Which of 13 crystals that contain zinc has a mean nearest-neighbour distance of 2.658 Å, within 0.030 Å? To answer this, we calculate the mean nearest-neighbour distance of one candidate after another with r2SCAN in VASP 6.6.1.

For all candidates, the mean atomic mass is known in advance. The values are as follows.

| candidate | mean atomic mass (u) |
|---|---|
| MgZn3W4N8 (C2/m) | 66.7 |
| ZnCd3O4 (P-43m) | 58.3 |
| ZnCd4Se5 (I-4m2) | 91.0 |
| ZnCo2Si (P4/mmm) | 52.8 |
| ZnTe (wurtzite) | 96.5 |
| Zn3Cd3Te5Se (P3m1) | 104.2 |
| ZnSnN2 (Pm) | 53.0 |
| MgZnCdS3 (P3m1) | 49.7 |
| Ba3Ta2ZnO9 (P-3m1) | 65.6 |
| ZnSnO3 (Pnma) | 46.4 |
| Zn2GeSnAs4 (I-4) | 77.7 |
| Zn2CdO3 (P3m1) | 48.5 |
| ZnFe4NiO8 (R3m) | 34.0 |

Earlier results for crystals that contain zinc show that those with a higher mean atomic mass mostly have a larger mean nearest-neighbour distance as well. This guides the choice of the next candidate.

The search starts at Ba3Ta2ZnO9, whose calculated mean nearest-neighbour distance is 2.168 Å.

This is too low, so a crystal with a higher mean atomic mass is taken next: Zn3Cd3Te5Se, with a mean atomic mass of 104.2 u. It gives 2.677 Å.

The value is within the tolerance of the target, and this crystal is the one sought.